### Finding the pressure that gives AlGaIn2S6 (P-6m2) a wanted volume per atom

The task: find the pressure at which AlGaIn2S6 (P-6m2) has a volume per atom of 20.67 Å³, to within 0.02 Å³. Each run is a PET-MAD-S 1.6 calculation in UPET 0.3.1. Only the settings 0, 0.5, 1 and 1.5 GPa are available for runs.

Start with 1.5 GPa: the result is 20.56 Å³. So far the result is too low. We know that pressure lowers the volume per atom, so we move to 0.5 GPa and get 20.80 Å³. Draw a straight line through the last two results: it hits the target near 1.04 GPa. The nearest setting we can use is 1 GPa, and it gives 20.68 Å³. So the answer is 1 GPa, where the result is 20.68 Å³. That took three runs.

The following table summarises each run in the order of calculation.

```
pressure (GPa)  volume per atom (Å³)
1.5                            20.56
0.5                            20.80
1                              20.68
```